### Finding a target elastic constant C11 among crystals of two elements

To find which of 12 crystals of two elements reaches an elastic constant C11 of 160.99 GPa within 20.00 GPa, the elastic constant C11 is calculated for one candidate after another with BLYP in SIESTA.

Previously calculated mean nearest-neighbour distance for each candidate:

| candidate | mean nearest-neighbour distance (Å) |
|---|---|
| ZrN (rock salt) | 2.328 |
| AlNi (CsCl type) | 2.541 |
| SrF2 (fluorite) | 2.563 |
| ScN (rock salt) | 2.281 |
| WO3 (P4/nmm) | 1.852 |
| AlN (wurtzite) | 1.921 |
| TiN (rock salt) | 2.153 |
| YAu (CsCl type) | 3.135 |
| MgF2 (fluorite) | 2.185 |
| NbN (rock salt) | 2.244 |
| Si3N4 (P6_3/m) | 1.763 |
| NiSi (P2_13) | 2.425 |

Trend from earlier results, limited to crystals of two elements: larger mean nearest-neighbour distance, mostly lower elastic constant C11. Candidates are picked accordingly.

Run 1 is AlN. Its elastic constant C11 is 365.74 GPa.

Since the value is above the target, a candidate with a larger mean nearest-neighbour distance follows: ZrN, at 2.328 Å. Result: 480.90 GPa.

The result for ZrN moved away from the target, against the rule of thumb. Mean nearest-neighbour distance alone does not decide the outcome. The search continues. Since the value is above the target, a candidate with a larger mean nearest-neighbour distance follows: YAu, at 3.135 Å. Result: 118.57 GPa.

Too low. The next choice is SrF2, whose mean nearest-neighbour distance is smaller at 2.563 Å. It yields 118.47 GPa.

The result for SrF2 lies further from the target, although the mean nearest-neighbour distance suggested otherwise. The search continues with this in mind. Since the value is below the target, a candidate with a smaller mean nearest-neighbour distance follows: NiSi, at 2.425 Å. Result: 162.87 GPa.

This is the crystal sought, and the search ends.